We look for the pressure at which the mean nearest-neighbour distance of Co2NiGe6 (P-3m1) reaches 2.3672 Å, within 0.0030 Å, using LDA in VASP. We can run at 0, 3, 6, 9 and 12 GPa only.

At 0 GPa, the first result is 2.3841 Å. So far the result is too high. Given that pressure usually brings the atoms closer together, 3 GPa is the natural next step, and it gives 2.3690 Å. Since this falls within the tolerance, no further run is needed.